**GaBi (P4/nmm): choosing the share of Bi replaced by Sb to reach a target density**

This section describes a search: at which share of Bi replaced by Sb does the density of GaBi (P4/nmm) come to 8.42 g/cm³, within 0.10 g/cm³? The calculations were done with PBE, using the unnamed plane-wave code. Keep in mind that calculations can be run only at 0, 25, 50, 75 and 100 %, so the answer has to be one of these settings.

The first run, at 75 %, gives 6.67 g/cm³.

Since the result is too low and the direction is not yet known, a second run follows at 25 %, giving 7.85 g/cm³.

Following a straight line through the last two runs leads to roughly 1 %. The closest available setting, 0 %, yields 8.40 g/cm³.

This meets the target of 8.42 g/cm³ within the tolerance, so no further runs are needed.